For NiF2 (rutile), the biaxial strain in the (001) plane is varied until the band gap comes to 4.40 eV within 0.01 eV. Method: PBE+U, program: SIESTA. Calculations can be carried out at -2.4, -1.2, 0, +1.2 and +2.4 % and at no other settings.

Starting at 0 %, a value of 4.35 eV is found. The value is below the target. A second run at +2.4 % is made to find the direction and gives 4.29 eV.

A straight line through the last two runs reaches the target at about -2.0 %. The nearest available setting, -2.4 %, gives 4.40 eV. At -2.4 %, 4.40 eV lies within the tolerance. The search ends after three runs.